At which pressure does the density of Zr (hcp) reach 6.86 g/cm³, to within 0.10 g/cm³? Calculations with r2SCAN in the unnamed code can answer that. The calculations can only be run at a fixed set of settings: -2, -1, 0, 3, 7, 30, 50, 75 and 100 GPa.

The first run, at 0 GPa, gives 6.45 g/cm³. It is well established that pressure raises the density. Given that the current value is too low, 50 GPa is the natural next choice, and it yields 8.99 g/cm³. By a linear estimate from the last two runs, the target lies near 8.1 GPa. The run at 7 GPa, the nearest setting available, gives 6.89 g/cm³. This lands close enough to the target of 6.86 g/cm³, and the search stops there.